At which biaxial strain in the (001) plane does TiCoSb (half-Heusler) have a lattice thermal conductivity at 300 K of 16.6 W/(m K), within 0.1 W/(m K)? To find out, we run PET-OMAD-S calculations in UPET at several settings. Here the available settings are 0, +0.8, +1.6 and +2.4 %, and results exist for no others.

At 0 %, the first run gives a value of 18.4 W/(m K). We started at one end of the available settings, and the value there is too high. Only the settings on the opposite side can help, so the next run uses +1.6 % and yields 16.7 W/(m K). With this result inside the tolerance, the search is finished.